We search for the biaxial strain in the (001) plane that brings the band gap of ScGaN2 (C2/m) to 1.098 eV, within 0.007 eV, using PBE calculations in Quantum ESPRESSO. The available settings are limited to 0, +1, +2 and +3 %.

A first run at 0 % gives 1.231 eV.

With the value of the first run too high at the extreme setting, the search can proceed in one direction only. It continues with +1 %, giving 1.178 eV.

The direction was right, the step too short. A run further on, at +3 %, gives 1.098 eV.

This satisfies the target within tolerance, and the search ends.